To find the biaxial strain in its plane at which TaS2 (single layer) has a film height of 3.15 Å (within 0.01 Å), calculations were run with CHGNet 0.3.0 using the chgnet package. Within this data set, results can only be looked up at -1.6, -0.8, 0, +0.8 and +1.6 %.

Starting at 0 %, the calculation gives 3.13 Å. The result lies below the target. To learn which way to go, a second run is made at -0.8 %, giving 3.15 Å. The result is within the tolerance, so the search stops here.